Crystals of four elements screened for volume per atom

Among 10 crystals of four elements, I searched for one with a volume per atom of 15.82 Å³, within 0.60 Å³. The calculations used PBE+U in VASP 6.6.1, one candidate per run. The mean atomic mass is already known for each candidate. Here it is:

```
candidate              mean atomic mass (u)
KVAgO3 (Cmcm)                            41
ZnCr3InO8 (P6_3mc)                       36
NaMgNiF6 (P-31c)                         24
La8CoNi3O17 (C2)                         56
Cs6FeNiO5 (Cm)                           76
NaCaMnF6 (C2/c)                          26
Rb2CaCoF6 (P4/mmm)                       38
Fe2NiP2O8 (P2_1/c)                       28
Cs5RbMn2O5 (Cm)                          72
Na2La2Mn3O10 (I4/mmm)                    38
```

Earlier results for crystals of four elements show that those with a higher mean atomic mass mostly have a larger volume per atom. I used that to choose among the candidates. The first candidate is Fe2NiP2O8. Its volume per atom comes out as 11.78 Å³. That is too low. So the next candidate has a higher mean atomic mass: KVAgO3, at 41 u. It gives 15.75 Å³. That settles it, after two runs in total.